It is to be determined at which pressure a lattice parameter a of 4.5701 Å ± 0.0090 Å is obtained for Li3Sb (P6_3/mmc). PBEsol calculations are run in VASP 6.6.1 for this. Runs may be carried out at 0, 1.5, 3 and 4.5 GPa, and at no other settings.

The search is started at 0 GPa, where 4.6428 Å results. It is known that pressure usually shortens the lattice parameters. With the current value too high, the search was therefore moved to 3 GPa, which gave 4.5201 Å. Linear estimation from the last two runs points to about 1.8 GPa, so 1.5 GPa is used as the nearest setting. This yields 4.5763 Å. The result lies close enough to the target, and no further runs are needed. In total, three runs were made.